### Matching a required bulk modulus within a set of crystals that contain tellurium

Among 11 crystals that contain tellurium, a crystal with a bulk modulus of 37.2 GPa (tolerance 2.0 GPa) was sought. Each candidate was calculated in turn with PBEsol in VASP 6.6.1.

From earlier calculations, the mean nearest-neighbour distance was available for every candidate:

```
candidate              mean nearest-neighbour distance (Å)
Zn3CdTe2Se2 (P3m1)                                  2.5377
ZrRuTe (half-Heusler)                               2.7047
Zn6TeS5 (P3m1)                                      2.3390
Ba3GeTe4 (Pm-3m)                                    3.3963
Zn2Cd3TeS4 (I-4m2)                                  2.4520
BaTeS2 (P-42_1m)                                    2.6758
RbYTe2 (R-3m)                                       3.2043
BaSnTe2 (R-3m)                                      3.2740
AlInTe2 (I4/mcm)                                    2.8216
Rb6Te2Se (Immm)                                     3.5174
CdTe (P6_422)                                       2.8376
```

The candidates were ordered using a trend found in earlier results for crystals that contain tellurium: those with a larger mean nearest-neighbour distance mostly had a lower bulk modulus.

The search started with Zn2Cd3TeS4, which gave 62.0 GPa.

Since the value exceeded the target, ZrRuTe was chosen for its larger mean nearest-neighbour distance of 2.7047 Å. The result was 155.8 GPa.

ZrRuTe did not follow the rule of thumb: its result moved away from the target. The mean nearest-neighbour distance alone was therefore not decisive, and further candidates were calculated. To bring the value down, a larger mean nearest-neighbour distance was needed. Rb6Te2Se, at 3.5174 Å, was calculated and returned 13.5 GPa.

A linear estimate from the last two results placed the target near a mean nearest-neighbour distance of 3.3820 Å. The closest remaining candidate, Ba3GeTe4 at 3.3963 Å, returned 33.9 GPa.

Drawing a straight line through the last two points gave a mean nearest-neighbour distance of about 3.3767 Å. BaSnTe2, with 3.2740 Å, was nearest among those left and yielded 37.7 GPa.

This crystal fulfilled the target, 37.2 GPa, and the search ended after five runs.